## Screening crystals of space group P4/m for a target effective electron mass

Goal: one of 8 crystals of space group P4/m with an effective electron mass of 0.7 mₑ, within 0.1 mₑ. Candidates are calculated singly with PBEsol in GPAW. From earlier calculations I already have the band gap for every candidate:

| candidate | band gap (eV) |
|---|---|
| Cs2GeSnCl6 | 0.5 |
| Sr2HfTiO6 | 2.4 |
| Sr2ZrHfO6 | 3.4 |
| Cs2SnPbI6 | 0.7 |
| HfGe2SnO6 | 1.6 |
| Cs2SnPbBr6 | 0.9 |
| Cs2SnPbCl6 | 1.3 |
| Rb2SnPbCl6 | 1.4 |

The choice follows what earlier results show for crystals of space group P4/m, namely that the effective electron mass tends to rise with the band gap. The search begins with Cs2GeSnCl6. Its effective electron mass is 0.1 mₑ. Below the target. A crystal with a larger band gap comes next, Sr2HfTiO6 with 2.4 eV, giving 0.6 mₑ. This is the crystal I was looking for, so the search ends here.